Hf3TiN2 (Amm2): the strain along [001] under uniaxial stress required for a specified volume per atom

The question addressed here was at which strain along [001] under uniaxial stress the volume per atom of Hf3TiN2 (Amm2) would equal 14.62 Å³ to within 0.02 Å³. It was answered with PBE calculations in CP2K 2026.2. The grid of settings comprised -1.2, 0, +1.2 and +2.4 % only.

The search began at +2.4 %, where the value was 14.93 Å³.

Because stretching a crystal usually gives it more volume, and the result up to that point was too high, 0 % was chosen next. It gave 14.72 Å³.

A straight line through the last two runs reached the target at about -1.1 %. The nearest available setting was -1.2 %, which gave 14.62 Å³.

This was within the tolerance, and the search ended.

For reference, the runs were collected in the table below, arranged in the sequence in which they were made.

| strain (%) | volume per atom (Å³) |
|---|---|
| 2.4 | 14.93 |
| 0 | 14.72 |
| -1.2 | 14.62 |